Tuning the minimum direct gap of HfGeO4 (Cmmm) by biaxial strain in the (001) plane

For HfGeO4 (Cmmm), the biaxial strain in the (001) plane is sought at which the minimum direct gap equals 1.283 eV to within 0.005 eV. The runs use WC in SIESTA. Calculations can be done at 0, +1, +2 and +3 % and at no other setting.

The first run, at 0 %, gives 1.317 eV. A value that is too high at the outermost setting leaves a single direction open. The search therefore continues with +1 % and obtains 1.281 eV. This agrees with 1.283 eV to within the tolerance, and the search is complete. To reach exactly 1.283 eV, the setting would need to be about +0.94 %, as interpolation between runs shows.